Calculations with MACE-MPA-0, performed in MACE 0.3.16, were used to establish at which share of Zn replaced by Cd the density of MgZn2TeSe2 (Cmc2_1) came to 4.628 g/cm³ within a tolerance of 0.010 g/cm³. No settings other than 0, 25, 50, 75 and 100 % could be used for the runs.

At 25 %, the initial calculation yielded 4.596 g/cm³. Being too low, the result called for a second run, since one run alone did not indicate the direction. At 0 %, the value was 4.528 g/cm³. Reversing the direction, the next run was made at 50 %, where the value was 4.653 g/cm³. Between the neighbouring settings 25 % and 50 % the value passed the target of 4.628 g/cm³, yet both results remained outside the tolerance. Setting 50 % gave the closest value, 4.653 g/cm³, and a straight line through the two results reached the target near 39 %.